Using CP2K with PBE+D3, I determine which of 9 films that contain copper has a surface energy of 0.815 J/m², to within 0.030 J/m², by calculating one candidate after another. Known values of the mean nearest-neighbour distance, from earlier calculations, for each candidate:

| candidate | crystal structure | film | mean nearest-neighbour distance (Å) |
|---|---|---|---|
| CuBi(11-20) | NiAs type | 8.7 Å | 2.6408 |
| GaCuSe2(110) | I-42d | 6.0 Å | 2.3888 |
| Sr2CuO3(001) | Immm | 12.7 Å | 2.1586 |
| CuAuSn2(100) | Pnnm | 10.5 Å | 2.6859 |
| LaCuSeO(100) | P4/nmm | 4.1 Å | 2.3611 |
| MgAl2Cu(010) | Cmcm | 4.6 Å | 2.5644 |
| Cu2SeBr(11-20) | R3m | 5.8 Å | 2.3667 |
| LaCuSb2(100) | P4/nmm | 4.4 Å | 2.8035 |
| CuBiTeO(100) | P4/nmm | 6.0 Å | 2.3953 |

Guide for the search: among films that contain copper, earlier results show that a larger mean nearest-neighbour distance mostly comes with a higher surface energy. I begin with LaCuSb2(100) and obtain a surface energy of 1.004 J/m². The last value is too high. I continue with CuAuSn2(100), whose mean nearest-neighbour distance of 2.6859 Å is smaller, and get 1.271 J/m². For CuAuSn2(100), the value went the wrong way, contrary to the rule of thumb, so the mean nearest-neighbour distance does not decide everything. I go on. Since the result exceeds the target, I choose LaCuSeO(100), with a smaller mean nearest-neighbour distance of 2.3611 Å. It yields 0.883 J/m². With the result above the target, I go to a smaller mean nearest-neighbour distance and calculate Sr2CuO3(001) (2.1586 Å). It gives 0.833 J/m². That matches the target of 0.815 J/m² within the tolerance, and I stop after four runs.